The target is a Debye temperature of 546.7 K, with a tolerance of 20.0 K. There are 12 crystals that contain niobium to choose from. We calculate them one at a time, with PET-OMAD-S in UPET.

Here are the candidates with their mean atomic mass. These values are known in advance.

```
candidate	structure	mean atomic mass (u)
Ta2NbSi6	C222	69.26
Ta3NbRu4Sb4	P-43m	127.26
HfNb2Mo3N6	P-6m2	61.35
NbB2	P6/mmm	38.18
Nb6AuPt	Pm-3	118.69
NbW2C3	Immm	82.77
Ta2NbB6	R-3m	57.74
TiNbCN	P4/mmm	41.70
NbIr6Mo	P-6m2	167.77
YNb	WC type	90.91
Zr2HfNbN4	P-6m2	63.73
Nb2PbO6	P-31m	54.33
```

Earlier results for crystals that contain niobium show a trend. Those with a higher mean atomic mass mostly have a lower Debye temperature. We use this to guide our choice.

1. First we calculate Ta3NbRu4Sb4. The result is 289.8 K.
2. The value lies below the target. The next candidate should have a lower mean atomic mass. Ta2NbSi6 has 69.26 u, and it gives 533.2 K.

This crystal fits. The search is over.